Sr4ScNbSe8 (C2/m): finding the pressure for a given lattice parameter c

Which pressure gives Sr4ScNbSe8 (C2/m) a lattice parameter c of 9.844 Å, within 0.020 Å? Runs with PBE in SIESTA settle this. We may carry out runs at 0, 2, 4 and 6 GPa and at no intermediate or additional settings.

The first run, at 0 GPa, gives 10.242 Å. So far the result is too high, and pressure usually shortens the lattice parameters. This points to 4 GPa, where we obtain 9.962 Å. Linearly, the target would lie at about 5.7 GPa. The closest setting available is 6 GPa. It gives 9.849 Å. That lies within the tolerance, and the search is complete after three runs.